For ZnTe (P6_3mc), the pressure was sought at which the calculated lattice parameter a equals 4.2647 Å within 0.0050 Å. All runs used r2SCAN in the unnamed code. At 0, 1, 2 and 4 GPa, and at no other setting, runs could be performed.

At 0 GPa, the initial value is 4.3198 Å. So far the result is too high, and pressure usually shortens the lattice parameters. The search therefore moves to 1 GPa, where the value is 4.2920 Å.

A straight line through the last two runs reaches the target at about 2.0 GPa. The nearest available setting is 2 GPa, which gives 4.2664 Å. That is close enough to 4.2647 Å, and the search concludes after three runs.